Which of 9 films with (010) faces that contain mercury has a surface energy of 0.085 J/m², within 0.020 J/m²? The surface energy is calculated with MACE-MPA-0 in MACE, one candidate at a time.

For each candidate, the mean nearest-neighbour distance is known from earlier calculations:

```
candidate,crystal structure,film,mean nearest-neighbour distance (Å)
HgPd2Pt(010),C2/m,4.4 Å,2.7380
Zn3CdHg2Se6(010),Cm,12.7 Å,2.5154
ZnHg2Te3(010),Imm2,13.7 Å,2.7398
ZnCdHg2S4(010),Cm,4.1 Å,2.4004
MgHgS2(010),Cm,8.2 Å,2.4477
Hg(010),bcc,11.3 Å,3.3790
Mg2ZnHgO4(010),Amm2,12.0 Å,1.9950
Cd2Hg3Te3Se2(010),Cm,9.2 Å,2.7112
ZnCdHgTe3(010),Imm2,11.4 Å,2.7485
```

The choice among films with (010) faces that contain mercury is guided by earlier results. Within films with (010) faces that contain mercury, a larger mean nearest-neighbour distance mostly comes with a lower surface energy.

ZnCdHgTe3(010) comes first and gives a surface energy of 0.145 J/m². Since the value is above the target, Hg(010) is chosen for its larger mean nearest-neighbour distance of 3.3790 Å. Its result is 0.086 J/m². This crystal satisfies the target, and no further candidates are needed.